### Reaching a chosen band gap in Cs2AgBiCl6 (Fm-3m) by adjusting the biaxial strain in the (001) plane

This work finds, by SCAN+rVV10 calculations with VASP 6.6.1, the biaxial strain in the (001) plane for which the band gap of Cs2AgBiCl6 (Fm-3m) equals 1.92 eV to within 0.01 eV. Geometry relaxation had been carried out with HSE06 before these calculations. Within this study, simulations are restricted to -2.25, -1.5, -0.75 and 0 %.

The first run, at −1.5 %, gives 1.99 eV. This is too high, and one run does not indicate the direction, so a second run at −0.75 % follows. It gives 2.04 eV. Next comes −2.25 %, the setting closest to the linear estimate of about −2.55 %. It gives 1.92 eV. Agreement with the target of 1.92 eV is within the tolerance, which concludes the search after three runs.

For reference, each run is given below in chronological order.

| strain (%) | band gap (eV) |
|---|---|
| −1.5 | 1.99 |
| −0.75 | 2.04 |
| −2.25 | 1.92 |